Selecting from crystals of space group P-1 that contain nitrogen by effective electron mass

Target: an effective electron mass of 0.503 mₑ ± 0.030 mₑ, sought among 11 crystals of space group P-1 that contain nitrogen. Each candidate is a separate PBE calculation in VASP. Earlier calculations give the following values of band gap for the candidates:

| candidate | band gap (eV) |
|---|---|
| Sc8AlGaN10 | 0.35 |
| YScIn2N4 | 0.84 |
| HfNF | 2.91 |
| YAl10InN12 | 3.55 |
| ScAl2Ga2N5 | 2.14 |
| Sc8GaInN10 | 0.59 |
| Rb3AgAu2C6N6 | 3.23 |
| Sc2AlGaN4 | 1.03 |
| Sc2Al3GaN6 | 1.35 |
| ScInN2 | 1.22 |
| Rb3Ag2AuC6N6 | 3.26 |

For crystals of space group P-1 that contain nitrogen, earlier results link a larger band gap to a larger effective electron mass in most cases, so candidates were chosen with this in mind.

First candidate: HfNF, 1.075 mₑ.

With the result too high, the next choice is Sc8GaInN10, which has a smaller band gap (0.59 eV). The calculation gives 0.355 mₑ.

Draw a straight line through the last two results. It reaches the target near a band gap of 1.07 eV. The closest remaining candidate is Sc2AlGaN4 (1.03 eV), and it gives 0.405 mₑ.

On a linear estimate the target corresponds to a band gap of about 1.89 eV. Among those left, ScAl2Ga2N5 lies closest with 2.14 eV. Its result is 0.499 mₑ.

This crystal is therefore the one sought, and the search ends here.